## Screening crystals of the Cu3Au type for a target maximum atomic spin moment

Among 12 crystals of the Cu3Au type, which reaches a maximum atomic spin moment of 3.704 μB to within 0.100 μB? GPAW 26.7.0 calculations with WC, one candidate at a time, will tell.

For every candidate, the mean nearest-neighbour distance is already available from previous calculations and is listed below.

| candidate | mean nearest-neighbour distance (Å) |
|---|---|
| MnPd3 | 2.7342 |
| GaFe3 | 2.5598 |
| MnAg3 | 2.8537 |
| Mn3Ge | 2.5520 |
| Fe3Ni | 2.4734 |
| MnPt3 | 2.7484 |
| MnCu3 | 2.5802 |
| Ni3Au | 2.5877 |
| Ni3Pt | 2.5532 |
| Ni3Pd | 2.5433 |
| Fe3Ge | 2.5467 |
| MnNi3 | 2.4846 |

Guide for the choice: in earlier results for crystals of the Cu3Au type, the maximum atomic spin moment was mostly larger where the mean nearest-neighbour distance was larger.

Fe3Ge comes first and gives 2.094 μB. Too low, so next comes a crystal with a larger mean nearest-neighbour distance: MnPd3, at 2.7342 Å. It gives 3.741 μB. The crystal fits the target 3.704 μB. The search is finished.